### Search for the pressure that gives SrZrRu6Si4 (P6/mmm) a target volume per atom

For SrZrRu6Si4 (P6/mmm), the pressure is varied until the volume per atom equals 15.12 Å³ within 0.03 Å³. All runs use PBEsol in Quantum ESPRESSO. Only the settings 0, 2, 4 and 8 GPa can be used for runs.

The first run is made at 0 GPa. Result: 15.70 Å³. The value so far is too high. Since pressure lowers the volume per atom, 4 GPa was run next. It gave 15.40 Å³.

A straight line through the two latest results meets the target at about 7.7 GPa. The setting 8 GPa is taken as nearest and gives 15.12 Å³. The target is reached within the tolerance, and the search is stopped.